In this exercise we ask at which share of Te replaced by Se the volume per atom of HgTe (zinc blende) reaches 34.062 Å³, within 0.300 Å³. We answer it with r2SCAN calculations in the unnamed plane-wave code. Only the settings 0, 25, 50, 75 and 100 % are open to us, so we work with these.

At 75 %, the first calculation gives 31.008 Å³. Too low so far. To see which way the value moves, we make a second run at 25 %, which gives 33.984 Å³. That is close enough to the target of 34.062 Å³, and we can stop.